The aim is to find which of 14 crystals of space group C2/c has a longitudinal speed of sound of 4.987 km/s, within 0.100 km/s. The longitudinal speed of sound is calculated for one candidate at a time with PBEsol in the unnamed code. The mean nearest-neighbour distance of each candidate, known from earlier calculations, is listed in the following table.

```
candidate,mean nearest-neighbour distance (Å)
LaNbS4,2.46
YBiO4,2.10
NaLiNb2O6,1.96
Mn5B2,2.04
AlInSe2,2.59
Ca2In2O5,2.15
Sn3TeSe2,2.98
CaCdSi2O6,1.75
Rb2KF3,2.72
Sc2GeO5,1.87
TiO2,1.81
YNbO4,1.95
Fe5B2,2.04
Ga2GeO5,1.83
```

In selecting candidates, use was made of the observation that crystals of space group C2/c with a larger mean nearest-neighbour distance mostly have a lower longitudinal speed of sound, according to earlier results.

The search begins with YNbO4, which gives 6.586 km/s. Since the result is too high, Ca2In2O5 is chosen next for its larger mean nearest-neighbour distance of 2.15 Å. Its calculated value is 5.799 km/s. The straight line through the two latest results indicates a mean nearest-neighbour distance of about 2.36 Å. Among those left, LaNbS4, at 2.46 Å, is nearest. It yields 4.989 km/s. As the result lies within the tolerance, the search ended with this crystal.